Search among 12 crystals that contain mercury for a bulk modulus of 217.61 GPa, within 6.00 GPa. Method: PBE in the unnamed code, one candidate per run.

Previously calculated mean nearest-neighbour distances of the candidates are as follows.

```
candidate           structure  mean nearest-neighbour distance (Å)
Ni3HgO4                 Pm-3n                               2.0131
LiHg                CsCl type                               2.8926
HgSe              zinc blende                               2.7108
Hg3SeS2                  P3m1                               2.6193
Li2MgHg                P4/mmm                               2.9848
Be2CdHgS4                P3m1                               2.2221
Ca2CdHgS4                P3m1                               2.6160
ZnHg2SeS2                P3m1                               2.5151
SrCa3Hg2Sn2             P-4m2                               3.3514
Hg2PbSe2S               P-3m1                               2.8935
HgReO3       cubic perovskite                               2.1368
SrAg2Hg                  Cmcm                               2.9866
```

Earlier results for crystals that contain mercury show that those with a larger mean nearest-neighbour distance mostly have a lower bulk modulus. This guides the choice of candidates.

Candidate 1, Ca2CdHgS4: bulk modulus 43.29 GPa. That is too low. Next comes a crystal with a smaller mean nearest-neighbour distance: HgReO3, at 2.1368 Å. It gives 213.65 GPa. This crystal is the one sought. Search complete.